Matching a target minimum direct gap across crystals that contain zinc

This page follows a search among 10 crystals that contain zinc for a minimum direct gap of 2.194 eV, within 0.090 eV. Each candidate gets its own HSE06 calculation in VASP 6.6.1. We start from the mean atomic mass, already known for all candidates:

```
candidate             mean atomic mass (u)
ZnS (rock salt)                         49
ZnSiSbP (I2_12_12_1)                    62
Mg4ZnHgO6 (P-3m1)                       38
ZnCu2GeSe4 (I-4)                        73
ZnSnO3 (Amm2)                           46
Ba3ZnN2O (P4/mmm)                       74
MgZnS2 (P-4m2)                          38
ZnS (R3m)                               49
ZnCuAgSiSe4 (I-4)                       73
HfZnN2 (I4_1/amd)                       68
```

Earlier results for crystals that contain zinc suggest a rule of thumb. If the mean atomic mass is higher, the minimum direct gap is mostly smaller, and this steers the search.

1. For ZnCuAgSiSe4, the first candidate, we get 1.468 eV.
2. The value falls short, and ZnSiSbP (mean atomic mass 62 u, which is lower) comes next, giving 1.110 eV.
3. The result for ZnSiSbP moves away from the target, against the rule of thumb, so the mean atomic mass does not decide everything. We need a higher result, so we take ZnSnO3, with a lower mean atomic mass of 46 u. The calculation gives 2.182 eV.

So this crystal is the one we look for, found after three runs.